Looking through crystals of four elements for the right electronic permittivity

The question was which of these 13 crystals of four elements reaches an electronic permittivity of 6.58, give or take 0.20. I worked through them one by one with EV93 in VASP 6.6.1. The structures themselves come from an earlier relaxation with r2SCAN. Here is the band gap for each candidate, taken from earlier calculations:

| candidate | structure | band gap (eV) |
|---|---|---|
| MgCdSnS3 | P3m1 | 0.92 |
| Zn2AlCuTe4 | I-42m | 1.58 |
| CaLa2SiO6 | R-3 | 4.08 |
| CuBC4N4 | P-43m | 3.24 |
| La2MgSiO6 | R-3 | 4.15 |
| Sc2CuAgO4 | P-6m2 | 1.94 |
| Mg2AlCuTe4 | I-42m | 1.87 |
| Ti2SiGeO8 | I-4m2 | 2.78 |
| Ba3SrNb2O9 | P-3m1 | 3.18 |
| Mg2Al3GaO8 | Cm | 4.51 |
| La2CdSiO6 | R-3 | 4.02 |
| Mg2AlGa3O8 | Cm | 3.32 |
| InTlTeS4 | I-4 | 1.36 |

Earlier results for crystals of four elements show that those with a larger band gap mostly have a lower electronic permittivity, so I used that to guide my choice. I started with Mg2Al3GaO8, whose electronic permittivity came out at 3.14. Too low. Next I took Ti2SiGeO8, whose band gap is smaller (2.78 eV), and got 5.78. Joining the last two results with a straight line, I expected the target at a band gap of roughly 2.26 eV. So I took Sc2CuAgO4 (1.94 eV) and got 5.64. Sc2CuAgO4 went the wrong way, contrary to what I expected from its band gap. So band gap is only part of the picture, and I continued. As the last result was too low, the search moved to a smaller band gap and took InTlTeS4 (1.36 eV), giving 7.62. A straight line through the last two results puts the target at a band gap of about 1.66 eV. Of the crystals left, Zn2AlCuTe4 comes nearest (1.58 eV), and it gave 8.40. Zn2AlCuTe4 moved the result away from the target despite its band gap, which shows that band gap isn't the whole story. The search went on from there. We are above the target and go to a larger band gap: the calculation for Mg2AlCuTe4, with a band gap of 1.87 eV, yields 6.67. So this one fits, and I did not need to look further.